The objective was a transverse strain of 0.494 % (tolerance 0.060 %) for LiMnRhO4 (Imma), adjusted through the strain along [100] under uniaxial stress. Runs were done in Quantum ESPRESSO 7.5 with PBEsol. No runs could be made outside the settings -2, -1, +1 and +2 %.

The first run, at -1 %, gave 0.267 %. Because a crystal that is stretched in one direction usually shrinks across it, and because the value so far was too low, the search continued with -2 %. This run gave 0.533 %. This satisfied the target value, 0.494 %, within the tolerance. The search was stopped after two runs.